Among 10 crystals with the rock-salt structure, we searched for one with a band gap of 1.73 eV to within 0.20 eV. Each candidate was calculated in turn with PBE0 as implemented in the unnamed code. The calculations used structures that had previously been relaxed with PBE.

Each candidate is listed below with its known mean atomic mass.

\begin{tabular}{lr}
\hline
candidate & mean atomic mass (u) \\
\hline
KCl & 37 \\
MgTe & 76 \\
LiCl & 21 \\
NaCl & 29 \\
RbCl & 60 \\
MgSe & 52 \\
MgO & 20 \\
MnSe & 67 \\
ScN & 29 \\
MgS & 28 \\
\hline
\end{tabular}

The search is guided by a trend seen in earlier results for crystals with the rock-salt structure. In these, a higher mean atomic mass is mostly accompanied by a smaller band gap.

The first calculation, for MgSe, gave 3.31 eV. To lower the result, the next candidate needed a higher mean atomic mass. MnSe, with 67 u, gave 3.22 eV. Since the value was above the target, we chose a crystal with a higher mean atomic mass. The choice was MgTe, at 76 u, which gave 1.70 eV. It is therefore the crystal that was looked for. The search required three runs.